### The lattice parameter c of SnO2 (rutile) as a function of share of Sn replaced by Ti: locating a target value

Using HSE06 in the unnamed code, we search for the share of Sn replaced by Ti at which the lattice parameter c of SnO2 (rutile) equals 3.012 Å, give or take 0.010 Å. Since calculations could be done at 0, 25, 50, 75 and 100 % only, the question must be answered among these values.

Starting at 100 %, we find 2.944 Å. 50 % comes next, because the first run sat at an extreme of the range and fell short. It gives 3.078 Å. Drawing a straight line through the last two results, we expect the target near 75 %. We therefore run at 75 %, the closest available setting, and obtain 3.006 Å. Since this is within the tolerance of the target value, the search is complete after three runs.